The aim is a crystal among 14 crystals with the rock-salt structure whose minimum direct gap is 4.387 eV, within 0.200 eV. The minimum direct gap is obtained with HSE06 in PySCF 2.15.1 for one candidate after another. Geometries were taken from a prior relaxation with PBEsol. The table lists the known mean atomic mass of every candidate.

| candidate | mean atomic mass (u) |
|---|---|
| PbSe | 143.09 |
| RbF | 52.23 |
| GeTe | 100.11 |
| RbH | 43.24 |
| CdS | 72.23 |
| SrO | 51.81 |
| CsH | 66.96 |
| CaS | 36.07 |
| LiI | 66.92 |
| SrSe | 83.30 |
| BaTe | 132.47 |
| CaSe | 59.52 |
| CaTe | 83.84 |
| BaS | 84.70 |

For crystals with the rock-salt structure, earlier results link the mean atomic mass to the minimum direct gap: where the mean atomic mass is higher, the minimum direct gap is mostly smaller. The choice of candidates follows this.

The search starts with GeTe, which gives 0.290 eV.

Too low, so the search moves to a lower mean atomic mass. CaS, with 36.07 u, gives 4.478 eV.

This is the crystal sought. The search took two runs.